The question in this section is which of 13 crystals that contain indium has a transverse speed of sound of 2.84 km/s, to within 0.08 km/s. The transverse speed of sound was calculated one candidate at a time with MACE-MPA-0 in MACE 0.3.16.

Earlier calculations give the volume per atom for every candidate, as shown in the following table.

| candidate | volume per atom (Å³) |
|---|---|
| In2CuBiSe2 (I-4m2) | 29.671 |
| Al2GaInS6 (Cm) | 20.727 |
| In6As5N (P31m) | 26.706 |
| In2CdGeBi4 (I-42m) | 37.583 |
| ScAlIn2N4 (R3m) | 11.498 |
| In5As4P (I-4m2) | 29.055 |
| GaIn3Sb2As2 (P3m1) | 31.543 |
| Sc3GaIn2N6 (Cm) | 14.499 |
| ScInO3 (cubic perovskite) | 13.722 |
| InB5Sb4P2 (P3m1) | 18.609 |
| LuInN2 (P4/mmm) | 13.034 |
| In2AsO5 (P-1) | 13.920 |
| Al3InS6 (Cm) | 20.584 |

In earlier results for crystals that contain indium, the volume per atom and the transverse speed of sound mostly move in opposite directions, with a larger volume per atom going with a lower transverse speed of sound, and this guided the choice.

The calculation for Al3InS6, the first candidate, gives 3.09 km/s.

Since the result is too high, I moved to Al2GaInS6, whose volume per atom is larger at 20.727 Å³, and this gives 2.87 km/s.

The result is within the tolerance of the target, which means this is the crystal being looked for. The search took two runs.